I want to find the pressure at which Li7AuO4 (R-3m) has a minimum direct gap of 3.242 eV, to within 0.020 eV. The runs use PBE in VASP 6.6.1. The setup allows runs at 0, 4, 8 and 16 GPa, with no settings in between or beyond these.

I start at 0 GPa, which gives 2.764 eV. The value from the first run, taken at an end of the range, was too low. The settings left to try all lie on the same side of it. Of these, 8 GPa is next, with a result of 3.061 eV. The straight line through the two latest points crosses the target at roughly 12.9 GPa. At 16 GPa, the nearest setting, the value is 3.246 eV. The result is within the tolerance, so no further runs are needed. The search took three runs in total.